Aim of this series: the share of S replaced by Se giving Na3BS3 (C2/c) a volume per atom of 22.1 Å³ within 0.1 Å³, found from runs with r2SCAN+D3(BJ) in GPAW 26.7.0. The runs were limited to 0, 33.3, 66.7, 83.3 and 100 %. No other settings were possible.

A first calculation at 33.3 % gave 20.9 Å³. Too low. With only one point the direction was not known, so a second run followed at 66.7 %, giving 21.7 Å³. From a straight line through the last two points, the target lay at about 83 %. At 83.3 %, the nearest available setting, the result was 22.1 Å³. The search ended here, since the result was inside the tolerance. Total: three runs.